Candidate by candidate, PET-OMat-S calculations in UPET 0.3.1 test 9 crystals of space group Cm for a minimum optical phonon frequency within 2 cm⁻¹ of 88 cm⁻¹. Earlier work has calculated the bulk modulus for all candidates. The table lists them.

| candidate | bulk modulus (GPa) |
|---|---|
| InB4Sb5 | 76.27 |
| In4BSb5 | 43.31 |
| Ga5In2Sb5As2 | 43.42 |
| ZnBeTeS | 59.96 |
| Nb3Co6PtW3 | 224.91 |
| CrRh10W | 250.46 |
| Mg5HgTe5S | 35.76 |
| Ga4SbAsP2 | 60.33 |
| Ni5Pd3Si8 | 153.59 |

Earlier data on crystals of space group Cm suggest that the bulk modulus and the minimum optical phonon frequency rise together: a higher bulk modulus mostly comes with a higher minimum optical phonon frequency. The choice of candidates follows this.

The search starts with InB4Sb5. Its minimum optical phonon frequency is 43 cm⁻¹.

To raise the value, we try Nb3Co6PtW3, with a bulk modulus of 224.91 GPa, which is higher. It returns 69 cm⁻¹.

Since the value lies below the target, we choose CrRh10W for its higher bulk modulus, 250.46 GPa. Its result is 87 cm⁻¹.

The result meets the target of 88 cm⁻¹, so this crystal is the answer.